A lattice parameter a of 7.7703 Å, to within 0.0300 Å, is the aim of a search among 15 crystals of space group Fm-3m that contain oxygen. Candidates are calculated one at a time with MACE-MPA-0 in MACE 0.3.16. The table below gives the mean atomic mass, which is known beforehand for each candidate.

| candidate | mean atomic mass (u) |
|---|---|
| RbPb2IO6 | 72 |
| HfTaPb2O6 | 87 |
| Ba2SbPO6 | 52 |
| Ba2NaReO6 | 58 |
| Ba2NbRuO6 | 56 |
| Ba2CaWO6 | 59 |
| CoPb2TeO6 | 70 |
| SrNb2PbO6 | 58 |
| TaMn2AlO6 | 41 |
| Sr2HfSiO6 | 48 |
| Na2NbVO6 | 29 |
| Ca2CrReO6 | 41 |
| Sr2TiNbO6 | 41 |
| NaTa2BiO6 | 69 |
| NaYZr2O6 | 39 |

For crystals of space group Fm-3m that contain oxygen, a higher mean atomic mass has mostly been found together with a larger lattice parameter a. The next candidate is chosen on this basis. Ba2NaReO6 is calculated first and yields 8.4077 Å. The result exceeds the target, and a candidate with a lower mean atomic mass is therefore chosen, namely Na2NbVO6 (29 u). It yields 7.7922 Å. The crystal sought is thus found after two runs.